The question is at which share of In replaced by Ga the maximum zone-centre vibration frequency of InP (zinc blende) reaches 316 cm⁻¹. A tolerance of 2 cm⁻¹ is allowed. Calculations with PBEsol in VASP answer it. The available settings are 0, 25, 50, 75 and 100 %. No others can be used.

The first run is at 25 %. It gives 327 cm⁻¹. Too high. A single run cannot show the direction. The next run is at 75 %. It yields 357 cm⁻¹. The linear estimate from the last two runs is about 7 %. We run the nearest setting, 0 %. The result is 317 cm⁻¹. The result is close enough to 316 cm⁻¹. No further run is needed.